The question here is which of 9 crystals with the cubic perovskite structure has an effective electron mass of 0.524 mₑ, within 0.010 mₑ. The effective electron mass is calculated with PBEsol in GPAW, one candidate at a time.

Here is the band gap of each candidate, as known from earlier calculations:

```json
[
  {"candidate": "RbCdBr3", "band gap (eV)": 0.694},
  {"candidate": "KCdF3", "band gap (eV)": 2.893},
  {"candidate": "KTaO3", "band gap (eV)": 2.081},
  {"candidate": "LaAlO3", "band gap (eV)": 3.420},
  {"candidate": "CsCdBr3", "band gap (eV)": 0.679},
  {"candidate": "SnSiO3", "band gap (eV)": 1.066},
  {"candidate": "CsPbCl3", "band gap (eV)": 1.739},
  {"candidate": "CsCdCl3", "band gap (eV)": 1.659},
  {"candidate": "CsCdF3", "band gap (eV)": 3.169}
]
```

The choice was guided by earlier results for crystals with the cubic perovskite structure, where those with a larger band gap mostly had a larger effective electron mass.

Starting with RbCdBr3, the result was 0.150 mₑ.

The value is too low, so the next choice was LaAlO3, whose band gap is larger at 3.420 eV. It came out at 0.518 mₑ.

That matches the target of 0.524 mₑ within the tolerance, so this is the crystal I was looking for. It took two runs to find it.